Using WC in GPAW 26.7.0, we calculate the degree of spin polarisation near the Fermi level of one candidate at a time, looking among 10 crystals of space group P4/mmm for one that gives 37 % within 2 %. Earlier calculations give the volume per atom for every candidate, as shown in the following table.

```
candidate  volume per atom (Å³)
FeNiAu2                   14.31
FeNiPt2                   13.25
NiAg                      13.56
CoAg                      13.80
CaNiO2                    11.16
NbCo2Pt                   12.97
FeNi                      10.89
NbCo2Ni                   11.76
FeAg                      14.35
CrFe3                     11.06
```

Among crystals of space group P4/mmm, earlier results show that the degree of spin polarisation near the Fermi level is mostly higher when the volume per atom is larger. This guides our choice of candidate.

1. Starting with NbCo2Ni, we get a degree of spin polarisation near the Fermi level of 51 %.
2. The result is above the target. Following the rule of thumb, we move to a smaller volume per atom and choose FeNi (10.89 Å³), which gives 28 %.
3. A linear estimate from the last two results suggests a volume per atom of about 11.23 Å³. Among the crystals still left, CaNiO2 is nearest, at 11.16 Å³. Its result is 50 %.
4. If the volume per atom and the result were linked by a straight line, the target would sit at about 11.00 Å³. We choose CrFe3, whose volume per atom of 11.06 Å³ is closest, and get 36 %.

The search ends with CrFe3, at 36 %. That meets the target, and it needed four runs.